### The minimum direct gap of crystals of space group P-3m1: a targeted screening

Among 11 crystals of space group P-3m1, we seek one whose minimum direct gap equals 4.479 eV within 0.200 eV, evaluating the candidates one after another with HSE06@PBE in GPAW 26.7.0. The crystal structures used here had been relaxed beforehand with a different method, r2SCAN.

The table below gives the known mean atomic mass of each candidate.

```
candidate  mean atomic mass (u)
K3NaTe2O8                 37.39
Ca2AsF                    43.52
LaAl2BiO6                 49.78
CsAu3S2                  131.32
La2Te2S                  113.02
CaZn2As2                  64.14
CsAgCl2                   77.92
K3NaS2O8                  23.74
Pb3Te2Se                 159.30
BaCd2P2                   84.82
K3NaSe2O8                 30.44
```

Among crystals of space group P-3m1, a higher mean atomic mass has mostly gone with a smaller minimum direct gap in earlier results, which helped direct the search. Starting with CaZn2As2, the calculated minimum direct gap is 1.173 eV. With the result too low, the search moves to K3NaS2O8, whose mean atomic mass of 23.74 u is lower, and obtains 7.569 eV. Following a linear estimate of about 43.26 u for the mean atomic mass, we choose Ca2AsF, the closest remaining candidate at 43.52 u, and obtain 0.608 eV. From the last two results, a linear estimate suggests a mean atomic mass of about 32.52 u. Among the remaining crystals, K3NaSe2O8 (30.44 u) lies nearest and gives 5.975 eV. The straight line through the last two points reaches the target at a mean atomic mass near 34.09 u, and K3NaTe2O8, whose mean atomic mass of 37.39 u is closest among those left, yields 4.497 eV. This crystal therefore meets the target of 4.479 eV, which completes the search after five runs.